Which of 14 crystals of two elements has a maximum atomic spin moment of 0.51 μB, within 0.09 μB? We calculate the maximum atomic spin moment one candidate at a time with PBE in SIESTA. The table below lists the density of states near the Fermi level for each candidate, taken from earlier calculations.

```
candidate	DOS within 0.2 eV of the Fermi level (states/eV per atom)
NiO (zinc blende)	0.82
Co2W (cubic Laves)	1.66
FeCo4 (I4/mmm)	0.92
ScFe5 (P6/mmm)	0.88
Ni4Pd (R-3m)	1.69
Co3Ir (Pmm2)	1.07
Ni3Ru (R-3m)	1.71
TiAg3 (Cu3Au type)	1.36
Al2Co (CdI2 type)	0.60
Co3N (P6_322)	1.18
Fe2Pd (P-3m1)	1.11
FePd3 (Pmmn)	0.60
FeNi4 (C2/m)	1.26
Ni3Pt (P2/m)	1.45
```

Past results for crystals of two elements point the way: a higher density of states near the Fermi level has mostly come with a smaller maximum atomic spin moment, and the choice follows from that.

We start with Ni3Pt, which gives a maximum atomic spin moment of 0.70 μB. The value lies above the target, and Co2W, whose density of states near the Fermi level of 1.66 states/eV per atom is higher, is tried next. The result is 0.52 μB. That fits the target of 0.51 μB, so this crystal is the answer.